Screening crystals that contain tungsten for a target formation energy

I looked for a formation energy of -1.20 eV/atom, within 0.10 eV/atom, among 12 crystals that contain tungsten. Each candidate was calculated in turn, using PBEsol in Quantum ESPRESSO.

Below is what earlier calculations give for the mean nearest-neighbour distance of each candidate.

| candidate | mean nearest-neighbour distance (Å) |
|---|---|
| TiTaAl5W (P4/mmm) | 2.75 |
| TiCuAgW (P4mm) | 2.68 |
| Ta4WN5 (P-6m2) | 2.20 |
| WMoN2 (P-3m1) | 2.16 |
| InCuW2O8 (C2/c) | 1.90 |
| TiWO5 (Pmn2_1) | 1.81 |
| TaNb2W5 (I4/mmm) | 2.77 |
| MgWO4 (P2/c) | 1.87 |
| TaW2Mo (P4/mmm) | 2.75 |
| TaWMo3As5 (P3m1) | 2.55 |
| Ti2WN3 (I4/mmm) | 2.09 |
| Nb2WMo (Cmmm) | 2.76 |

I chose by mean nearest-neighbour distance. In earlier results for crystals that contain tungsten, crystals with a larger mean nearest-neighbour distance mostly have a higher formation energy.

TaNb2W5 came first, with a result of -0.08 eV/atom. Too high. Next was Ta4WN5, with a smaller mean nearest-neighbour distance of 2.20 Å. The result was -1.14 eV/atom. Ta4WN5 hits the target at -1.14 eV/atom, after two runs.